Which share of Hg replaced by Mg puts the band gap of HgTe (zinc blende) at 3.2 eV, within 0.3 eV? Calculations with revPBE0 in VASP settle it. Relaxation was done separately, with r2SCAN. Runs are only available at 0, 25, 50, 75 and 100 %.

A first run at 0 % gives 0.7 eV. Since the starting run used an extreme setting and fell short, everything left lies on one side of it. 50 % is next and gives 2.1 eV.

The last two runs, joined by a straight line, put the target near 89 %. The closest available, 100 %, gives 4.0 eV. Drawing a straight line through the last two results gives about 79 %. At 75 %, the closest setting, the result is 2.7 eV. 75 % and 100 % sit next to each other and their results straddle 3.2 eV, but both fall outside the tolerance. The nearer one is 75 %, at 2.7 eV. A linear estimate between them gives roughly 85 %.